The task is to find a biaxial strain in the (001) plane for BeNi (CsCl type). At that biaxial strain in the (001) plane, the strain normal to the plane should be 2.032 %, within 0.300 %. Calculations with PBEsol in SIESTA 5.4.2 answer this. The settings at which a calculation may be performed are restricted to -1.6, -0.8, +0.8 and +1.6 %.

The first result is 1.226 %. It comes from the run at -0.8 %.

So far the result was too low. It is known that a crystal that is stretched in a plane usually gets thinner across it. That pointed to -1.6 % as the next setting. The run gave 2.634 %. Result: no setting fits. The neighbours -1.6 % and -0.8 % straddle the target of 2.032 %. Both miss it by more than the tolerance. The closer value is 2.634 %, for -1.6 %. A straight line between the two results reaches the target at about -1.26 %.